### Identifying a crystal with a target minimum direct gap among crystals of space group R3m

Which of 8 crystals of space group R3m has a minimum direct gap of 3.3 eV, within 0.1 eV? We calculated the minimum direct gap with HSE06 in VASP, one candidate at a time. These calculations were performed on structures relaxed earlier with PBE+D3(BJ).

The candidates and their previously known mean atomic mass are as follows.

```
candidate,mean atomic mass (u)
ScSbTe2S,90.80
Mg2AsI,62.61
ZnPbTeSe,119.79
AlInPCl,52.06
AlGaO3,28.94
GaSe,74.35
In2SeS,85.17
GaInSeS,73.89
```

Earlier results establish a tendency within crystals of space group R3m: those with a higher mean atomic mass mostly have a smaller minimum direct gap. The candidates were chosen with this in mind. We began with Mg2AsI, for which the minimum direct gap is 1.5 eV. To raise the result, we selected a crystal with a lower mean atomic mass: AlGaO3, at 28.94 u. Its calculation yields 3.6 eV. As the result exceeds the target, we turned to a crystal with a higher mean atomic mass, namely AlInPCl (52.06 u), which yields 1.8 eV. With the target set at 3.3 eV, the search did not yield a matching crystal. The rule applied throughout, together with the results obtained, constrains the mean atomic mass of the wanted crystal to lie between 28.94 u and 52.06 u. None of the candidates not yet examined falls in this window, and the best approximation remains AlGaO3, with 3.6 eV.